Let's search 12 crystals that contain aluminium for one whose elastic constant C33 comes to 123.34 GPa, within 6.00 GPa, calculating one candidate at a time with EAM in LAMMPS 22 Jul 2025.

We can write down the volume per atom for each candidate, since earlier calculations already give it:

| candidate | volume per atom (Å³) |
|---|---|
| Al2CuPt (P-3m1) | 16.7 |
| Al3Co (R-3m) | 14.1 |
| AlCuPt6 (P4/mmm) | 14.5 |
| AlFeCo3Pd3 (P-4m2) | 13.3 |
| Al5Cu (R-3c) | 16.0 |
| AlFeCu3Pd3 (P-4m2) | 13.7 |
| Al2Cu3Ag (P3m1) | 14.5 |
| Al2CoNi (I4/mmm) | 11.5 |
| AlAuPd6 (P4/mmm) | 15.2 |
| Al3CuAg (P3m1) | 17.2 |
| AlCuAg2 (P3m1) | 15.8 |
| Ti2Al3 (R-3m) | 17.3 |

So for crystals that contain aluminium, earlier results say the volume per atom and the elastic constant C33 mostly move in opposite directions. A larger volume per atom tends to mean a lower elastic constant C33, and we pick on that basis.

Our first calculation is for AlFeCo3Pd3, which comes to 192.16 GPa. That is too high, so a crystal with a larger volume per atom comes next: AlAuPd6, with a volume per atom of 15.2 Å³. It gives 198.90 GPa. That didn't go as expected. With AlAuPd6 we landed further from the target, so clearly the volume per atom isn't all that matters. To bring the value down, a crystal with a larger volume per atom is needed. Ti2Al3, with 17.3 Å³, gives 103.73 GPa. Taking a straight line through the last two results, the target lands at a volume per atom near 16.9 Å³, so we try Al2CuPt, at 16.7 Å³, and get 81.33 GPa. So Al2CuPt is a step the wrong way, which tells us there's more to this than the volume per atom. Since the value is too low, AlCuAg2 is tried next for its smaller volume per atom of 15.8 Å³. It gives 149.37 GPa. From a straight line through the last two results, we'd want a volume per atom around 16.1 Å³. That points to Al5Cu (16.0 Å³), with a result of 123.66 GPa. This is the crystal that meets 123.34 GPa, and we stop.